There are 11 films with (11-20) faces that contain ruthenium to choose from. The aim is a surface energy of 3.1 J/m², within 0.1 J/m². Candidates are calculated one after the other with MACE-MPA-0 in MACE. Earlier calculations give the mean nearest-neighbour distance for every candidate. The following table lists them.

```
candidate       crystal structure   film  mean nearest-neighbour distance (Å)
PdRuSi4(11-20)               R-3m  4.0 Å                                 2.41
NiRu2(11-20)                P-3m1  3.9 Å                                 2.49
RhRu(11-20)                  R-3m  5.4 Å                                 2.58
NiRuSi4(11-20)               R-3m  3.9 Å                                 2.34
ZrRuN2(11-20)                R-3m  9.9 Å                                 2.10
NiRu(11-20)                  R-3m  7.9 Å                                 2.52
IrRu(11-20)               WC type  9.5 Å                                 2.64
RuBiO3(11-20)                 R3c  8.7 Å                                 2.07
CoNiRu(11-20)                P3m1  5.2 Å                                 2.42
TaRu(11-20)                  R-3m  8.7 Å                                 2.63
Al4CuRu(11-20)               R-3m  4.1 Å                                 2.48
```

Among films with (11-20) faces that contain ruthenium, a larger mean nearest-neighbour distance mostly goes with a higher surface energy. We use this to guide the search.

1. First, TaRu(11-20) is calculated. Its surface energy is 2.3 J/m².
2. This is too low. The next candidate should have a larger mean nearest-neighbour distance. We take IrRu(11-20), with a mean nearest-neighbour distance of 2.64 Å. It gives 3.1 J/m².

This crystal meets the requirement, and the search ends.